## Determination of the biaxial strain in the (0001) plane at which Si5Ge4Sn3 (P3m1) attains a specified volume per atom

A value of the biaxial strain in the (0001) plane is sought for which Si5Ge4Sn3 (P3m1) has a volume per atom of 25.047 Å³, within 0.030 Å³. The volume per atom is calculated with GFN1-xTB using tblite 0.8.0. No settings other than -1.5, -1, -0.5 and 0 % are available for runs.

At 0 %, a value of 25.324 Å³ is obtained. Because stretching a crystal usually gives it more volume, a value that is too high indicates on which side the search should continue. Accordingly, −0.5 % is tried next, and 25.151 Å³ is obtained. A straight line through the last two runs reaches the target at about −0.80 %. The nearest available setting, −1 %, gives 24.987 Å³. The search ends without a suitable setting. The neighbouring settings −1 % and −0.5 % give results on either side of the target, 25.047 Å³, and both lie outside the tolerance. The nearest result, 24.987 Å³, belongs to −1 %. Linear interpolation places the target at about −0.82 %.